We want to find the biaxial strain in the (001) plane at which the volume per atom of Ba2ZrTiO6 (P4/mmm) reaches 13.34 Å³, within 0.04 Å³. To answer this, we run calculations with PET-OMat-S in UPET 0.3.1. We can only run the calculations at -4.5, -3, -1.5 and 0 %.

The first run, at 0 %, gives 14.20 Å³.

So far the result is too high. We know that stretching a crystal usually gives it more volume. This points to −3 %, which yields 13.63 Å³.

A linear estimate from the last two points puts the target at about −4.5 %. The closest setting available is −4.5 %, and it yields 13.37 Å³.

This meets the target of 13.34 Å³ within the tolerance, and the search finishes after three runs.